We have 13 crystals of three elements. We want one whose volume per atom is 15.71 Å³, give or take 0.60 Å³. Candidates are calculated one by one with PBE in SIESTA 5.4.2. We start from the mean atomic mass, which is known for all candidates:

| candidate | structure | mean atomic mass (u) |
|---|---|---|
| Ni3PdSi8 | Cmmm | 42.3 |
| BaBrF | P4/nmm | 78.7 |
| WSnO5 | I4mm | 54.6 |
| TiMoN2 | R-3m | 43.0 |
| InTlTe2 | I4/mcm | 143.6 |
| InAg2Sn | Cmmm | 112.3 |
| ZrTiSi2 | Pmmm | 48.8 |
| AlAuS2 | C2/m | 72.0 |
| NaNbO3 | R3m | 32.8 |
| Al2CuAg | P4/mmm | 56.3 |
| NiAgO4 | Amm2 | 38.4 |
| TiV3O8 | Imm2 | 27.4 |
| Mn2PBr | R3m | 55.2 |

Among crystals of three elements, a higher mean atomic mass mostly goes with a larger volume per atom. We use this to choose the next candidate.

First up is TiMoN2, with a result of 9.91 Å³. Too low. The next candidate should have a higher mean atomic mass. We take AlAuS2 (72.0 u), which gives 18.29 Å³. A straight line through the last two results puts the target at a mean atomic mass of about 63.1 u. Of the candidates left, Al2CuAg comes nearest, at 56.3 u, and it gave 15.33 Å³. So this crystal is the one sought. We stop here.